## Which of the crystals of three elements has the wanted mean nearest-neighbour distance

Task: among 14 crystals of three elements, identify one whose mean nearest-neighbour distance is 2.0812 Å to within 0.0300 Å. The mean nearest-neighbour distance is obtained with PET-OMat-S calculations in UPET, one crystal at a time. The table gives the known mean atomic mass of each candidate.

<table>
<tr><th>candidate</th><th>mean atomic mass (u)</th></tr>
<tr><td>FeNiSi2 (P2_1)</td><td>42.7</td></tr>
<tr><td>LiSb3O8 (P2_1/c)</td><td>41.7</td></tr>
<tr><td>HfTiB2 (Pmn2_1)</td><td>62.0</td></tr>
<tr><td>Ge6SnPb (P3m1)</td><td>95.2</td></tr>
<tr><td>VTeO4 (P2_1/c)</td><td>40.4</td></tr>
<tr><td>AlIn2Sb3 (P3m1)</td><td>103.7</td></tr>
<tr><td>Fe3Co3Pt2 (P-4m2)</td><td>91.8</td></tr>
<tr><td>BaPb2S3 (P-3m1)</td><td>108.0</td></tr>
<tr><td>ZnFeCo2 (P4/mmm)</td><td>59.8</td></tr>
<tr><td>TaSiSn (P3_212)</td><td>109.2</td></tr>
<tr><td>ZrSnO4 (I-4m2)</td><td>45.7</td></tr>
<tr><td>NbFeSb (half-Heusler)</td><td>90.2</td></tr>
<tr><td>ScIrSi3 (I4mm)</td><td>64.3</td></tr>
<tr><td>Si4Ge3C (P-43m)</td><td>42.8</td></tr>
</table>

In earlier results for crystals of three elements, the mean atomic mass and mean nearest-neighbour distance mostly rise together, a higher mean atomic mass going with a larger mean nearest-neighbour distance. This shapes the choice.

The first candidate is ZnFeCo2. Its mean nearest-neighbour distance comes out at 2.4509 Å. Too high, so VTeO4 is tried next, with its lower mean atomic mass of 40.4 u. Result: 1.8738 Å. Linearly, the target corresponds to a mean atomic mass of about 47.4 u. Among the remaining crystals, ZrSnO4, with 45.7 u, is nearest. It gives 2.0764 Å. That is close enough to the target, so this crystal is the answer.